CaS (rock salt): finding the biaxial strain in the (001) plane that gives the wanted Debye temperature

The question is at which biaxial strain in the (001) plane the Debye temperature of CaS (rock salt) reaches 464.01 K, within 1.00 K. I answered it with calculations using PBEsol in Quantum ESPRESSO 7.5. As for the grid, it covers -1.5, -0.75, 0, +0.75 and +1.5 % and nothing in between, since no other settings could be run.

I began at +0.75 % and got 457.85 K. To see which way to go from a value that is too low, a second run at +1.5 % is needed. It gives 451.83 K. Based on a straight line through the previous two runs, about -0.02 % should do it. Running at 0 %, the nearest option, gives 463.74 K. That is within tolerance of the target, so the search stops here.